I looked for a crystal among 10 crystals of space group C2/m that contain oxygen with a band gap of 1.72 eV, give or take 0.10 eV. Each candidate was calculated in turn with r2SCAN in VASP 6.6.1. Before these calculations, the structures had been relaxed with PBE.

The table below lists the mean atomic mass of each candidate, which was already known.

| candidate | mean atomic mass (u) |
|---|---|
| Mg6ZnCdO8 | 28 |
| In3Ag5O4 | 79 |
| Mg2In2O5 | 40 |
| TiGe3O8 | 33 |
| MgTiO3 | 24 |
| Ba3CdFe2O6 | 61 |
| Li5In3O4 | 37 |
| Hf2In2O7 | 64 |
| NaLi3C2O6 | 14 |
| LiAg3Rh2O6 | 53 |

Among crystals of space group C2/m that contain oxygen, a higher mean atomic mass has mostly gone with a smaller band gap in earlier results, so I let that guide which candidate to try.

First candidate: LiAg3Rh2O6, with 0.00 eV. Too low. I moved to TiGe3O8, whose mean atomic mass is lower at 33 u, and got 2.08 eV. By a straight line through the two latest results, the target lies near a mean atomic mass of 36 u. So next is Li5In3O4, at 37 u: 0.00 eV. After three runs, the search ends without a match. Going by the results so far and the rule I used to pick candidates, the crystal I am after should have a mean atomic mass between 33 u and 37 u, but none of the untried candidates falls in that range. The closest I got was TiGe3O8, at 2.08 eV.